For LiTa2AgO6 (R3), I searched for the biaxial strain in the (0001) plane that gives a band gap of 2.36 eV within 0.01 eV, using calculations with PBE in Quantum ESPRESSO. My calculations are limited to the settings -3, -2, -1 and 0 %.

At −2 %, where I began, the value came out as 2.31 eV. The value was below the target, but with only one run I did not know in which direction to change the setting. I therefore tried 0 % next and got 2.39 eV. A linear estimate from the last two runs put the target at about −0.8 %. I could not use that value exactly, so I ran −1 % instead and obtained 2.35 eV. Because this result is within the tolerance of the target, I did not need any further runs.

For reference, the table gives each of these runs in the sequence I ran them.

| strain (%) | band gap (eV) |
|---|---|
| −2 | 2.31 |
| 0 | 2.39 |
| −1 | 2.35 |